The question is what shear strain between [001] and [110] brings the minimum direct gap of MgO (rock salt) to 4.543 eV, give or take 0.009 eV. It is settled by PBE+D3(BJ) calculations in CP2K 2026.2. The choice is restricted to 0, +1.5, +3 and +4.5 %.

Starting at 0 %, the value comes out at 4.730 eV. Since the first run sat at the edge of the available settings and its value was too high, the remaining settings all lie on one side. Of these, +3 % is tried next and gives 4.609 eV. The last two runs, joined by a straight line, point to about +4.6 %. The run is made at +4.5 %, the nearest setting, and gives 4.543 eV. This is close enough, and the search ends.